Calculations with rev-vdW-DF2 in VASP were used to find at which biaxial strain in its plane the film height of GeSb2Se4 (single layer) came to 10.455 Å, within 0.010 Å. Only -0.75, 0, +0.75 and +1.5 % were available as settings for the runs.

The first calculation was done at +1.5 % and gave 10.365 Å. Starting from an extreme setting gave a value that was too low. With every remaining setting on one side, +0.75 % was tried next, and the result was 10.453 Å. This met the target within the tolerance. In all, two runs were made.